Determination of the strain along [110] under uniaxial stress that sets the transverse strain of AlAgSe2 (I-42d)

To find the strain along [110] under uniaxial stress giving AlAgSe2 (I-42d) a transverse strain of -0.569 % (tolerance 0.060 %), a series of HSE06 calculations was run in VASP 6.6.1. Runs are limited to -1.6, -0.8, +0.8 and +1.6 %.

The search starts at -0.8 %, with a result of 0.288 %.

The current result is too high. Since a crystal that is stretched in one direction usually shrinks across it, the next run uses +1.6 %, on the side this indicates. It gives -0.534 %.

This is within the tolerance, and the search ends.